# Screening crystals of three elements by effective hole mass

Question: which of 13 crystals of three elements has an effective hole mass of 1.92 mₑ, within 0.07 mₑ? We calculate the effective hole mass one candidate at a time, using r2SCAN+D4 in VASP.

We already have minimum direct gaps for all candidates from earlier calculations. They are listed below.

| candidate | minimum direct gap (eV) |
|---|---|
| In2SeS (P-6m2) | 1.01 |
| Al4SbAs3 (Amm2) | 1.13 |
| LiBiO3 (R-3) | 1.89 |
| InHO2 (Pmn2_1) | 2.60 |
| Ag2ICl (P4mm) | 1.93 |
| MgSiSb2 (Pna2_1) | 1.27 |
| MgSiP2 (Pna2_1) | 2.27 |
| Al4Se3S (P3m1) | 2.73 |
| MgZn3Te4 (P3m1) | 1.90 |
| InBiTe3 (R3m) | 1.12 |
| B2SbP (R3m) | 1.74 |
| MgHgS2 (P-4m2) | 1.54 |
| LiHO (P4/nmm) | 5.01 |

For crystals of three elements, earlier results link minimum direct gap and effective hole mass. A larger minimum direct gap usually means a larger effective hole mass. The choice follows that link.

The search begins with MgSiSb2, which gives 0.24 mₑ. This is too low. So we pick a crystal with a larger minimum direct gap: Al4Se3S, at 2.73 eV. It gives 0.57 mₑ. Below target. The next choice is LiHO, with a larger minimum direct gap of 5.01 eV. Its result is 1.88 mₑ. This is the crystal the search was after. It took three runs to find it.